# Finding the share of Ge replaced by C that gives Si4Ge3Sn (Pm) a chosen formation energy

For Si4Ge3Sn (Pm), which share of Ge replaced by C gives a formation energy of 0.567 eV/atom? Within 0.030 eV/atom is close enough. Calculations with PET-MAD-S 1.6 in UPET will tell. We can only run the calculations at 0, 33.3, 66.7 and 100 %.

At 66.7 %, the starting point, the value is 0.352 eV/atom. This falls short of the target. One result alone does not show the direction, so the next run is at 33.3 %. It returns 0.283 eV/atom.

That took us further from the target. A run on the other side, at 100 %, gives 0.585 eV/atom. That is close enough to 0.567 eV/atom. The search stops after three runs.